For GeS (sheet), the share of S replaced by Sb is adjusted until the maximum gap near the Fermi level comes to 1.23 eV, within 0.07 eV. The maximum gap near the Fermi level is calculated with LDA in GPAW. The crystal structures were relaxed with r2SCAN before these calculations. Runs are available only at 0, 6.25, 12.5 and 25 %.

At 0 %, the first run gives 1.66 eV.

The starting setting was the most extreme one available. Its value exceeded the target. Settings on the far side do not exist, so the search moved the other way. With 6.25 %, the value is 1.22 eV.

This value lies close enough to the target of 1.23 eV. The search is complete.

Between the runs, interpolation gives about 6.11 % for exactly 1.23 eV.